Calculations with PET-OMAD-S in UPET are used to find the biaxial strain in the (100) plane at which the density of SiGe5N8 (Pm) comes to 4.90 g/cm³, allowing a deviation of 0.01 g/cm³. The available settings are restricted to -2, -1, 0, +1 and +2 %, and no intermediate values can be computed.

At 0 %, the starting point, the result is 4.96 g/cm³. The next run uses +1 % and gives 4.90 g/cm³. This setting was chosen because the value so far was too high, and stretching a crystal usually lowers its density. The target is reached at +1 %, with 4.90 g/cm³. A total of two runs was needed.